Calculations with r2SCAN in VASP 6.6.1 were used to find the pressure that brought the lattice parameter a of K2TaNbO6 (Fm-3m) to 7.9357 Å, within 0.0050 Å. Runs were possible only at 0, 2.5, 5 and 7.5 GPa.

Run 1 was made at 0 GPa and gave 8.0257 Å. Since the value was too high and pressure usually shortens the lattice parameters, the setting was moved to 5 GPa. That run gave 7.9634 Å. Fitting a straight line to the last two runs gave about 7.2 GPa. The closest setting on hand, 7.5 GPa, was run next and gave 7.9344 Å. The search ended here, since the result was inside the tolerance. Total: three runs.